# Locating a required maximum atomic spin moment among crystals that contain palladium

This search aims to identify, among 16 crystals that contain palladium, one whose maximum atomic spin moment equals 2.2 μB within 0.1 μB. The maximum atomic spin moment of each candidate is computed individually with LAK in VASP. All calculations used structures that had previously been relaxed with PBE.

Earlier calculations provide the density of states near the Fermi level for every candidate. These values are given in the following table.

```
candidate           DOS within 0.2 eV of the Fermi level (states/eV per atom)
Ni7Pd (Fm-3m)                                                             0.9
NiPd (CsCl type)                                                          0.9
Co2PdRuGe2 (P-6m2)                                                        1.0
Ni2Pd (Immm)                                                              1.2
MnPdAs (P-62m)                                                            0.3
Co2Cu4PdPt (P4mm)                                                         0.7
NiPd3 (Cu3Au type)                                                        1.2
Fe5Pd3Pt2 (R-3m)                                                          0.8
FeCoPd (I4mm)                                                             0.6
CoNi2Pd (F-43m)                                                           0.8
NiPd (P4/mmm)                                                             1.1
Ni3Pd (Cu3Au type)                                                        1.1
NiPd (WC type)                                                            1.0
VPd3 (I4/mmm)                                                             0.8
NiPd (P3m1)                                                               0.9
Fe2Ni3Pd2Ru (Pmm2)                                                        0.5
```

The choice of the next candidate is guided by earlier results for crystals that contain palladium, in which a higher density of states near the Fermi level is mostly accompanied by a smaller maximum atomic spin moment. Beginning with VPd3, the calculation yields a maximum atomic spin moment of 1.7 μB. The result lies below the target. Moving to a lower density of states near the Fermi level, the next candidate is Co2Cu4PdPt (0.7 states/eV per atom), which gives 2.2 μB. After two runs, Co2Cu4PdPt is found to meet the target, with 2.2 μB.